Using PBE+D3(BJ) in VASP 6.6.1, we look for a crystal with a maximum gap near the Fermi level of 2.3 eV, within 0.1 eV, among 16 point defects in crystals that contain aluminium. The candidates are calculated one by one. Earlier calculations give the distance to the site's neighbours of each candidate, listed in the table below.

| candidate | crystal structure | defect | mean distance to neighbours (Å) |
|---|---|---|---|
| Li2AlInS4 | I-4 | Ga-doped, cell of 32 atoms | 2.2969 |
| AlN | rock salt | S-doped, cell of 32 atoms | 2.2243 |
| Al4Te2SeS | P3m1 | Ge-doped, cell of 32 atoms | 2.5416 |
| MgAl2Se2S2 | R-3m | Cl-doped, −2.4% biaxial strain in the (0001) plane, cell of 28 atoms | 2.6305 |
| Al2SeS | P-6m2 | 12.5% P | 2.2955 |
| Al3InO6 | R3 | Ge-doped, cell of 40 atoms | 1.9517 |
| AlPS4 | P222 | Br-doped, cell of 24 atoms | 2.7171 |
| AlBPN | P-6m2 | Pb-doped, cell of 36 atoms | 2.0697 |
| InAlN2 | P3m1 | S-doped, cell of 48 atoms | 2.4036 |
| AlAsSe2S2 | P-4 | Si-doped, cell of 24 atoms | 2.2213 |
| Al3NO3 | R-3m | C-doped, cell of 28 atoms | 1.9605 |
| Al2Te3 | R3 | 25% Mg | 2.8359 |
| AlBN2 | Cm | 11.1% Zn | 1.9556 |
| Al4TeSe2S | P3m1 | 6.25% Sn, +0.75% biaxial strain in the (0001) plane | 2.6769 |
| Al3AsP2 | P3m1 | Se-doped, cell of 48 atoms | 2.5227 |
| Al4TeSeS2 | P3m1 | Sn-doped, cell of 32 atoms | 2.7599 |

Among point defects in crystals that contain aluminium, earlier results show the maximum gap near the Fermi level mostly falling as the distance to the site's neighbours rises: a larger distance to the site's neighbours usually means a smaller maximum gap near the Fermi level. This guides the search.

We start with Al2SeS with 12.5% P. Its maximum gap near the Fermi level is 0.7 eV. The value is too low, so we choose Ge-doped Al3InO6, which has a smaller distance to the site's neighbours of 1.9517 Å. The calculation gives 3.2 eV. Drawing a straight line through the last two points, we expect the target at a distance to the site's neighbours of about 2.0755 Å. We pick Pb-doped AlBPN, whose distance to the site's neighbours of 2.0697 Å is nearest, and get 0.8 eV. A straight line through the last two results puts the target at a distance to the site's neighbours of about 1.9960 Å. Of the remaining candidates, C-doped Al3NO3 (1.9605 Å) comes nearest, and it gives 2.3 eV. This is within the tolerance, so this crystal is the one we were looking for.